The task is to find, among 8 crystals of space group I-42d, a crystal whose effective hole mass is 0.37 mₑ, allowing a deviation of 0.01 mₑ. We calculate the candidates one after another with rSCAN in VASP 6.6.1. The table below lists the band gap of each candidate, as known from earlier calculations.

| candidate | band gap (eV) |
|---|---|
| LiAlTe2 | 2.72 |
| SiO2 | 6.55 |
| CaPbP2 | 1.06 |
| MgSiP2 | 1.61 |
| LiGaSe2 | 2.65 |
| LiGaTe2 | 2.05 |
| LiInTe2 | 1.87 |
| MgPbP2 | 0.74 |

Earlier results for crystals of space group I-42d show that those with a larger band gap mostly have a larger effective hole mass. We use this trend to guide our choice. For the first run we choose SiO2, and obtain 3.37 mₑ. Because this is too high, the next run is for MgSiP2, a crystal with a smaller band gap (1.61 eV). It yields 0.37 mₑ. Its value matches the target of 0.37 mₑ within the tolerance, so this crystal is the one we sought.